**Which of the crystals of space group R-3m has the elastic constant C11 I need**

Among 9 crystals of space group R-3m, I wanted one with an elastic constant C11 of 140 GPa, to within 10 GPa. The elastic constant C11 was calculated with SevenNet-l3i5 in SevenNet 0.13.0 for one candidate at a time.

The table below gives the mean nearest-neighbour distance of each candidate, taken from earlier calculations.

| candidate | mean nearest-neighbour distance (Å) |
|---|---|
| Sn2Te3Se | 2.894 |
| Mg2GaNi3 | 2.550 |
| MnNiTe2 | 2.673 |
| CoPtSi4 | 2.312 |
| ZrGe5N8 | 1.963 |
| Cu3AuO2 | 1.880 |
| NaAlO2 | 2.059 |
| Ti4AlW2Sn | 2.705 |
| Li4Mg2SnPb | 2.894 |

In earlier results for crystals of space group R-3m, the elastic constant C11 is mostly lower when the mean nearest-neighbour distance is larger. This trend guides the choice.

I started with Mg2GaNi3, which gives 172 GPa. Since the result is above the target, I picked MnNiTe2, with a larger mean nearest-neighbour distance of 2.673 Å. Its result is 144 GPa. That matches the target of 140 GPa within the tolerance, so this crystal is the one, found after two runs.